Finding a crystal with a given surface energy among films that contain arsenic

The task is to find, among 12 films that contain arsenic, a crystal with a surface energy of 1.4 J/m². The tolerance is 0.1 J/m². The calculations use PBEsol in SIESTA, one candidate at a time.

The mean nearest-neighbour distance of every candidate is known from earlier calculations. It is shown below.

| candidate | crystal structure | film | mean nearest-neighbour distance (Å) |
|---|---|---|---|
| CoNiAs2(001) | Pnnm | 12.7 Å | 2.333 |
| BaNi2As2(001) | C2/m | 7.8 Å | 2.486 |
| Al2BiAs(11-20) | R3m | 8.6 Å | 2.545 |
| Li4NiPdAs4(100) | C2/m | 6.3 Å | 2.529 |
| NiAs2(001) | Pnnm | 3.6 Å | 2.261 |
| BaRh2As2(101) | I4/mmm | 3.8 Å | 2.569 |
| Ga2SbAs(11-20) | R3m | 8.3 Å | 2.516 |
| CuAsS(001) | Pnma | 8.2 Å | 2.224 |
| GaInSbAs(11-20) | R3m | 4.4 Å | 2.547 |
| Ga2InSbAs2(11-20) | P3m1 | 8.5 Å | 2.542 |
| GaAs(110) | zinc blende | 6.0 Å | 2.466 |
| HfGaNi2As(100) | I4mm | 3.8 Å | 2.314 |

Earlier results for films that contain arsenic show a pattern. Those with a larger mean nearest-neighbour distance mostly have a lower surface energy. This guides our choice among them. The search begins with Ga2SbAs(11-20), which gives 0.6 J/m². The value lies below the target. So the next candidate should have a smaller mean nearest-neighbour distance. We take HfGaNi2As(100), whose mean nearest-neighbour distance is 2.314 Å. The result is 1.7 J/m². By a straight line through the last two results, the target lies near a mean nearest-neighbour distance of 2.369 Å. We take CoNiAs2(001), whose mean nearest-neighbour distance of 2.333 Å is closest among those left. It gives 1.4 J/m². The result lies within the tolerance. So this is the crystal sought.